Which of the crystals with the Heusler structure has the wanted Debye temperature

Using PBEsol in VASP 6.6.1, candidates from 10 crystals with the Heusler structure are calculated one after the other until one has a Debye temperature within 9.00 K of 321.79 K.

Earlier calculations already give the volume per atom of every candidate, listed below.

```
candidate  volume per atom (Å³)
Y2ZnHg                    23.40
FeRu2Pb                   15.20
Cs2HgS                    35.45
LiIn2Ru                   16.59
Cs2HgSe                   37.80
MgNi2Ge                   12.41
HfInCu2                   15.71
Cs2HgTe                   42.62
Sc2ZnCd                   19.67
TiInCu2                   14.65
```

Previous data on crystals with the Heusler structure link a larger volume per atom to a lower Debye temperature in most cases, and that steers which candidate comes next.

For Cs2HgTe, the first candidate, the calculated Debye temperature is 103.80 K. Too low. Next is LiIn2Ru, which has a smaller volume per atom (16.59 Å³), giving 305.46 K. The linear estimate from the last two results is a volume per atom of about 14.48 Å³. Of the crystals left, TiInCu2, at 14.65 Å³, is nearest, and it gives 343.75 K. A linear estimate from the last two results places the target near a volume per atom of 15.76 Å³. The closest remaining candidate is HfInCu2 (15.71 Å³), which gives 299.15 K. The result lies below the target, so the search moves to a smaller volume per atom. FeRu2Pb, at 15.20 Å³, gives 326.44 K. Close enough to 321.79 K. This crystal is the one, found after five runs.